Which of the films with (11-20) faces has the wanted ionisation energy?

The question is which of 12 films with (11-20) faces has an ionisation energy of 6.311 eV, within 0.050 eV. It is answered by calculating the ionisation energy of the candidates one by one, with HSE06 in VASP 6.6.1. Before these calculations, the crystal structures had been relaxed with PBEsol.

The table below gives the band gap for each candidate, as obtained in earlier calculations.

\begin{tabular}{lrrr}
\hline
candidate & crystal structure & film & band gap (eV) \\
\hline
MgTe(11-20) & wurtzite & 16.0 Å & 3.407 \\
CuCl(11-20) & wurtzite & 3.7 Å & 3.324 \\
CsTmS2(11-20) & R-3m & 4.0 Å & 3.501 \\
LiCuBrCl(11-20) & P3m1 & 3.9 Å & 4.125 \\
Pb3SeS2(11-20) & P-3m1 & 8.4 Å & 1.832 \\
AlInAsP(11-20) & P3m1 & 6.1 Å & 1.729 \\
Mg3ZnO4(11-20) & R-3m & 4.5 Å & 2.084 \\
Ge3TeSeS(11-20) & P3m1 & 4.0 Å & 1.486 \\
AlInO3(11-20) & R3c & 10.3 Å & 3.389 \\
Al2PN(11-20) & P3m1 & 8.6 Å & 1.954 \\
AlCuO2(11-20) & P6\_3/mmc & 7.1 Å & 2.953 \\
Cd2AsBr(11-20) & P3m1 & 8.9 Å & 1.555 \\
\hline
\end{tabular}

Among films with (11-20) faces, a larger band gap has mostly been found together with a higher ionisation energy in earlier results. The search is guided by this rule.

1. First, AlCuO2(11-20) is calculated, and a value of 5.544 eV is found.
2. A larger band gap should bring the value up, so LiCuBrCl(11-20) is chosen, with 4.125 eV. Its result is 6.300 eV.

The crystal that was sought has thus been found.